### Finding the strain along [111] under uniaxial stress that gives ZnTe (zinc blende) a chosen volume per atom

The question here is at which strain along [111] under uniaxial stress the volume per atom of ZnTe (zinc blende) reaches 29.35 Å³, within 0.01 Å³. I answered it with rMS-RPBEl calculations in VASP. We were limited to runs at 0, +0.5, +1 and +1.5 %.

The first run, at 0 %, gives 29.16 Å³.

So far the result is too low. Since stretching a crystal usually gives it more volume, the next setting should be +1 %. The run with +1 % gives 29.35 Å³. This value is close enough to 29.35 Å³. No further runs are needed.